## A search of crystals that contain oxygen for a given density

Problem: find one of 9 crystals that contain oxygen with a density of 5.29 g/cm³, allowing 0.10 g/cm³. Calculations use PBEsol in VASP, one candidate at a time. Known values of the mean atomic mass for the candidates are as follows.

| candidate | mean atomic mass (u) |
|---|---|
| Li2Sn2O5 (Ccc2) | 36.81 |
| ScSbO4 (I-4) | 38.45 |
| ZnNiO2 (P3m1) | 39.02 |
| Zr2TiSiO8 (I-4) | 32.20 |
| ZnCr2O4 (I4_1/amd) | 33.34 |
| CO2 (P3_221) | 14.67 |
| SnPbO3 (Imma) | 74.78 |
| Li6BrClO2 (P4/mmm) | 18.90 |
| Sn2SO3 (R-3m) | 52.91 |

In earlier results for crystals that contain oxygen, crystals with a higher mean atomic mass mostly have a higher density. This rule, which applies to crystals that contain oxygen, directs the search.

1. We begin with SnPbO3 and obtain 9.19 g/cm³.
2. The value exceeds the target, so the choice moves to a lower mean atomic mass. ZnNiO2 (39.02 u) gives 5.76 g/cm³.
3. From the last two results, a linear estimate gives a mean atomic mass of roughly 34.12 u. Among the candidates left, ZnCr2O4 is nearest with 33.34 u. The result is 5.47 g/cm³.
4. A linear estimate based on the last two runs points to a mean atomic mass of about 29.81 u. Zr2TiSiO8, at 32.20 u, is the nearest remaining choice and gives 5.23 g/cm³.

Since this agrees with the target 5.29 g/cm³, the crystal sought has been found.